The task is to find the biaxial strain in the (0001) plane at which TiSn2Se3S3 (P3m1) has a volume per atom of 22.017 Å³, within 0.030 Å³. Calculations with PBE+D3(BJ), run in the unnamed code, provide the answer. The available runs cover -2.25, -1.5, -0.75 and 0 % and nothing in between.

At 0 %, the first calculation yields 22.680 Å³. The value so far is too high. Since stretching a crystal usually gives it more volume, the next setting to try is -0.75 %, which gives 22.467 Å³. A linear estimate based on the last two runs lands at about -2.33 %, so the next run uses -2.25 %, the nearest available setting. It gives 22.024 Å³. This result falls inside the tolerance, and the search stops here.